Using HSE03 in VASP, I calculate the band gap of one candidate at a time until one of 15 crystals of four elements reaches 1.02 eV, within 0.20 eV. The geometries were fixed in advance by a relaxation with PBEsol, and these calculations used them as they were. The table below gives the mean atomic mass of each candidate, which is known in advance.

| candidate | structure | mean atomic mass (u) |
|---|---|---|
| BaTi2PbO6 | Fm-3m | 54 |
| MgSc4P4O | P-43m | 34 |
| MgZnHgTe3 | Cm | 112 |
| KNaTa2O6 | Pmm2 | 52 |
| Sr3ZrHfO7 | I4mm | 54 |
| Al2InBN4 | P3m1 | 29 |
| MnCdAu2Cl6 | R3 | 77 |
| MgIn4P4O | P-43m | 62 |
| TiSiN2O | Cc | 24 |
| SrAlGeH | P3m1 | 47 |
| Mg2VBO6 | R3 | 21 |
| GaAuAsP | P3m1 | 93 |
| TiNi4GeO8 | F-43m | 35 |
| Sc2AlGaO6 | R3 | 28 |
| KLaTi2O6 | P4/mmm | 37 |

Among crystals of four elements, a higher mean atomic mass mostly goes with a smaller band gap, as earlier results show. This tells me which candidate to try.

1. The first candidate is Al2InBN4. Its band gap comes out as 2.02 eV.
2. Too high, so the next candidate should have a higher mean atomic mass. I pick SrAlGeH, with 47 u, which gives 0.94 eV.

This candidate is the one I wanted, found after two runs.